Goal: find the biaxial strain in the (010) plane at which the volume per atom of ZrHfO4 (P2_1) reaches 10.828 Å³, within 0.030 Å³. Calculated with PBEsol in VASP 6.6.1. We can compute at -1.5, 0, +1.5 and +3 % and at no other settings.

Run 1, at 0 %, gives 11.058 Å³.

So far the value is too high. We know that stretching a crystal usually gives it more volume. That points to -1.5 %, which gives 10.840 Å³.

The result is within the tolerance. The search is finished after two runs.